### Finding the biaxial strain in the (0001) plane that gives LiCrPBr (P3m1) a target band gap

The goal is the biaxial strain in the (0001) plane that brings the band gap of LiCrPBr (P3m1) to 0.271 eV, within 0.009 eV. We calculate with PBEsol in VASP. A run is possible at 0, +1.5, +3 and +4.5 %, and at no setting in between or beyond.

The search begins at 0 %, which gives 0.445 eV.
A value that is too high at the outermost setting leaves only one direction open. The search therefore tries +3 % next and obtains 0.317 eV.
A linear estimate from the last two runs puts the target near +4.1 %. We run at +4.5 %, the closest setting available, and obtain 0.267 eV.
At +4.5 %, with 0.267 eV, the search reaches its target of 0.271 eV. It takes three runs.